We look for a crystal among 12 crystals that contain oxygen with a minimum direct gap of 3.47 eV, to within 0.09 eV. Each candidate is calculated separately, using PBE+D4 in CP2K. The following table gives the formation energy for each candidate, as obtained in earlier calculations.

```
candidate  structure  formation energy (eV/atom)
HgO           P3_221                       −0.33
KBiO2           R-3m                       −1.36
SiO2          rutile                       −2.68
Bi2SeO2       I4/mmm                       −1.06
BaBiIO2         Cmcm                       −1.98
KBrO3            R3m                       −0.59
BaInIO2         Cmcm                       −1.94
SrO        rock salt                       −2.81
MgZn2O3        I-4m2                       −1.85
SrO         P6_3/mmc                       −2.73
BiPO4         P2_1/c                       −1.88
AgPH2O2         C2/m                       −0.74
```

The search is guided by a trend seen in earlier results for crystals that contain oxygen. Those with a higher formation energy mostly have a smaller minimum direct gap. The search begins with MgZn2O3, whose minimum direct gap is 1.36 eV. Since the value is too low, we pick SrO (rock salt), whose formation energy is lower at −2.81 eV/atom. The calculation gives 3.52 eV. This crystal therefore meets the target of 3.47 eV, and the search is complete after two runs.